Which of 10 crystals of two elements has a minimum direct gap of 2.04 eV, within 0.10 eV? Candidates are calculated one at a time with PBE+D3(BJ) in CP2K. Structures were relaxed beforehand with r2SCAN. Already available for every candidate is the mean atomic mass, listed here.

```
candidate  structure  mean atomic mass (u)
InBr3           R-3c                  88.6
CaH2          rutile                  14.0
GeO2            Pccn                  34.9
BaH2        fluorite                  46.4
Na3Sb       P6_3/mmc                  47.7
SiC         wurtzite                  20.0
CaH2            Pnma                  14.0
BaH2          rutile                  46.4
Cs2Te3        Cmc2_1                 129.7
Mg3As2      P4_2/nmc                  44.6
```

Among crystals of two elements, a higher mean atomic mass has mostly gone with a smaller minimum direct gap in earlier results, so the choice is made with that in mind.

A first calculation on Cs2Te3 returns 0.69 eV. With the value too low, Na3Sb comes next for its lower mean atomic mass of 47.7 u, and it gives 0.48 eV. This goes the wrong way, with Na3Sb further from the target than the previous candidate. More than mean atomic mass matters here, and the search carries on. With the value too low, CaH2 (Pnma) comes next for its lower mean atomic mass of 14.0 u, and it gives 3.73 eV. The two most recent results, joined by a straight line, point to a mean atomic mass of roughly 31.5 u. GeO2, with 34.9 u, is the nearest remaining candidate, and its calculation gave 3.30 eV. Above target, so the next pick is BaH2 (fluorite), whose mean atomic mass, 46.4 u, is higher. Result: 2.07 eV. This is the crystal we were looking for, so the search stops here.